### The electronic permittivity across crystals of space group F-43m and the choice of a candidate

The aim of this numerical experiment is to find, among 10 crystals of space group F-43m, one whose electronic permittivity is 2.2 within 0.1. The electronic permittivity is calculated with PBE in VASP 6.6.1, one candidate at a time.

The starting point is the band gap of the candidates, taken from earlier calculations and given in the following table.

| candidate | band gap (eV) |
|---|---|
| CsKGaAgF6 | 2.432 |
| HfSiO4 | 4.780 |
| BaZrSnPbO6 | 3.059 |
| HfTiO4 | 3.996 |
| MgZnIn4O8 | 1.469 |
| KNaTaNbO6 | 1.843 |
| KClO4 | 5.138 |
| LiAl5S8 | 2.204 |
| CsLiCrO4 | 2.801 |
| KAgGeF6 | 2.221 |

Since earlier results for crystals of space group F-43m show a lower electronic permittivity mostly accompanying a larger band gap, this relation serves as a guide in the search.

The calculation for MgZnIn4O8, the first candidate, yields 4.4. Because the last result is too high, we move to BaZrSnPbO6, whose band gap of 3.059 eV is larger. The calculation yields 5.6. Contrary to the guiding rule, BaZrSnPbO6 moved the result away from the target, indicating that more than the band gap is involved. We continue with the remaining candidates. Since the result lies above the target, we turn to a crystal with a larger band gap, namely KClO4 at 5.138 eV. It gives 2.0. From the last two results on a straight line, the target lies at about 5.022 eV in band gap. The run on HfSiO4 (4.780 eV) gives 2.2. This crystal thus meets the target within the tolerance, which concludes the search after four runs.